## Screening crystals of three elements for a chosen maximum zone-centre phonon frequency without LO shift

The search covers 13 crystals of three elements, looking for a maximum zone-centre phonon frequency without LO shift of 156 cm⁻¹ within 20 cm⁻¹, and each candidate is calculated individually with PET-MAD-S 1.6 in UPET 0.3.1.

Earlier calculations already give the bulk modulus for every candidate, as listed here:

```
candidate          bulk modulus (GPa)
LiSbSe2 (R-3m)                     39
MgTiO3 (R-3)                      167
NaAg4I5 (C2/m)                     30
CdAg5Sn2 (Pmm2)                    74
NbVC2 (P4/mmm)                    253
LiSbTe2 (P-3m1)                    30
CsW2S6 (Fd-3m)                     76
Y2Al3As2 (C2/m)                    76
CuAgSi (P6_3/mmc)                 108
ScTiN2 (R-3m)                     232
TiSi4C5 (R3m)                     197
Si4GeSn3 (P2)                      62
HfTi7Si8 (Pm)                     138
```

The choice of candidates is guided by earlier results for crystals of three elements, in which a higher bulk modulus has mostly gone together with a higher maximum zone-centre phonon frequency without LO shift.

1. First up is NbVC2, with a result of 620 cm⁻¹.
2. Being too high, this calls for a candidate with a bulk modulus that is lower. CsW2S6, at 76 GPa, gives 483 cm⁻¹.
3. That is too high, so the next candidate should have a bulk modulus that is lower: NaAg4I5, with 30 GPa. It gives 145 cm⁻¹.

This is the one we were after, which ends the search after three runs.